### Strain along [001] under uniaxial stress as a route to a target density in ZrHfSe4 (I-4m2)

Which strain along [001] under uniaxial stress gives ZrHfSe4 (I-4m2) a density of 6.314 g/cm³, within 0.020 g/cm³, is determined here by calculations with PBEsol in VASP 6.6.1. Runs could be performed at -3, -1.5, 0, +1.5 and +3 % and at no other settings.

To begin with, a run at −1.5 % gives 6.493 g/cm³. The value so far was too high. Since stretching a crystal usually lowers its density, the next run moved to 0 %, which gave 6.409 g/cm³. Drawing a straight line through the last two results puts the target near +1.7 %, so the next run is at +1.5 %, the closest setting available. It gives 6.325 g/cm³. Since this is within the tolerance of the target value, the search was complete after three runs.